The aim here is to find the biaxial strain in the (001) plane at which GaAlAs2 (P-4m2) has a mean nearest-neighbour distance of 2.4422 Å, give or take 0.0010 Å, using calculations with PBEsol in VASP. Only certain settings are open to the calculations here, namely -1.6, -0.8, 0, +0.8 and +1.6 %.

At +0.8 %, the starting point, the result is 2.4622 Å. So far the value is too high. Since stretching a crystal usually moves its atoms apart, the next setting to try is 0 %, which gives 2.4554 Å. A straight line through the last two runs reaches the target at about -1.55 %. The nearest available setting is -1.6 %, which gives 2.4417 Å. That lies within the tolerance, and no further runs are needed.